## Screening crystals that contain hydrogen for a chosen value of elastic constant C44

This entry records a search among 8 crystals that contain hydrogen for an elastic constant C44 of 34.47 GPa, within 2.00 GPa. I run PBE in VASP for one candidate at a time. I list the formation energy of each candidate here, as known from earlier calculations.

| candidate | formation energy (eV/atom) |
|---|---|
| MgTlH3 (cubic perovskite) | 0.07 |
| GaH3 (Fd-3m) | 0.24 |
| Ca2HN (P-3m1) | −0.72 |
| GaH2F (P4/mmm) | −0.67 |
| YHF2 (P4/mmm) | −2.84 |
| AlH3 (R-3c) | 0.00 |
| LuH2Cl (P6/mmm) | −1.06 |
| CaMgHN (I4_1md) | −0.61 |

Among crystals that contain hydrogen, a higher formation energy has mostly gone with a higher elastic constant C44 in earlier results, so I let that guide which candidate to try.

Starting with YHF2, I obtain an elastic constant C44 of 8.00 GPa. The result is too low. Next is LuH2Cl, whose formation energy is higher at −1.06 eV/atom, and it gives 7.72 GPa. Against the rule of thumb, LuH2Cl takes the value further from the target. So the formation energy is not the only factor, and the search continues. To bring the value up I go to a higher formation energy: GaH3 at 0.24 eV/atom gives 32.84 GPa. This crystal meets the target within the tolerance, and I stopped after three runs.